For GaInSe2 (single layer), we search for the biaxial strain in its plane that gives a minimum direct gap of 2.538 eV, with a tolerance of 0.020 eV. The calculations use PBE0@PBE in GPAW 26.7.0. All structures used here were first relaxed with r2SCAN. The available settings are 0, +0.75, +1.5 and +2.25 %. Nothing in between can be computed.

Our starting point is 0 %, with a result of 3.012 eV. The first run, at the outermost setting, gave a value that is too high. With that, the search can only move in one direction. Next comes +1.5 %, with a result of 2.693 eV. From the last two runs, a linear estimate puts the target at roughly +2.23 %. We run at +2.25 %, as close as we can get, and obtain 2.545 eV. That falls within the tolerance, so the search is finished.